We searched 9 crystals that contain silicon for a density of 2.6 g/cm³ within 0.2 g/cm³, running PBEsol in the unnamed code on one candidate at a time.

The table gives the mean atomic mass of each candidate, known in advance.

| candidate | structure | mean atomic mass (u) |
|---|---|---|
| MgSiAs2 | I-42d | 51 |
| WSiC2 | P-4m2 | 59 |
| Ca3SiSe | Imma | 45 |
| WSiO4 | Cmmm | 46 |
| Si3CO8 | C2 | 19 |
| NaCuSi | P6_3/mmc | 38 |
| Ti3TaSi4 | Pmmm | 55 |
| HfTiWSi6 | P2 | 64 |
| Mn3Si | Pm-3n | 48 |

We relied on a trend seen earlier for crystals that contain silicon, where those with a higher mean atomic mass mostly also had a higher density.

The density of Mn3Si, the first candidate, was 7.5 g/cm³. The value exceeded the target, so we moved to a lower mean atomic mass and took Si3CO8 (19 u), which gave 2.7 g/cm³. It met the target of 2.6 g/cm³, so no further crystals were examined.